### Tuning the energy above the undeformed crystal of AlN (wurtzite) by isotropic strain

Using the unnamed code with PBE, we searched for the isotropic strain that brought the energy above the undeformed crystal of AlN (wurtzite) to 48 meV/atom, within a tolerance of 2 meV/atom. Only the settings +0.6, +1.2, +1.8, +2.4 and +3 % were available for the calculations.

We started at +1.2 % and obtained 8 meV/atom.

The value obtained so far was too low. Since the energy rises as the crystal is deformed further, the search moved to +1.8 %, which gave 18 meV/atom.

The last step went in the right direction but not far enough, so the next run was made further on, at +2.4 %. It gave 31 meV/atom.

Since the last change was in the correct direction but too small, we continued to +3 % and obtained 48 meV/atom.

The run at +3 % gave 48 meV/atom, which met the target of 48 meV/atom, after four runs in total.